Goal: find the biaxial strain in the (0001) plane at which TiSnSe2S2 (P3m1) has a volume per atom of 21.36 Å³, within 0.05 Å³. We use PBE+D3(BJ) calculations in GPAW 26.7.0. Values are available at -3, -2, -1 and 0 %. Other settings have no entries.

At 0 %, the first run gives 21.97 Å³.

The value so far is too high. Since stretching a crystal usually gives it more volume, the next run uses -2 %. It gives 21.36 Å³. This is close enough to 21.36 Å³. The search is complete.